The task is to find, among 10 crystals that contain titanium, a crystal whose formation energy is -0.8587 eV/atom within 0.1000 eV/atom. I run WC in ABINIT 10.8.3 for one candidate after another.

For each candidate, the mean nearest-neighbour distance is known from earlier work, and I collect the values in the following table.

| candidate | structure | mean nearest-neighbour distance (Å) |
|---|---|---|
| LiTiAlPd | F-43m | 2.64 |
| TiMo | R-3m | 2.66 |
| TiSnO3 | P4mm | 1.95 |
| TiMo | Cmmm | 2.65 |
| Sr2ZrTiO6 | Fm-3m | 2.13 |
| TiIrAs | half-Heusler | 2.55 |
| TiSnO3 | cubic perovskite | 2.11 |
| TiAl | P4/mmm | 2.80 |
| Ba2ZrTiO6 | Fm-3m | 2.17 |
| BaSrZrTiO6 | F-43m | 2.15 |

In earlier results for crystals that contain titanium, the mean nearest-neighbour distance and the formation energy mostly rise together: a larger mean nearest-neighbour distance usually means a higher formation energy. I let this guide the search.

My first calculation is for TiMo (Cmmm), which gives -0.0959 eV/atom.

This is too high, so I take a crystal with a smaller mean nearest-neighbour distance next: LiTiAlPd, whose mean nearest-neighbour distance is 2.64 Å. It gives -0.5940 eV/atom.

Since the value is too high, I move to TiIrAs, whose mean nearest-neighbour distance is smaller at 2.55 Å. The result is -0.8320 eV/atom.

The result for TiIrAs is -0.8320 eV/atom, which meets the target. I stop here after three runs.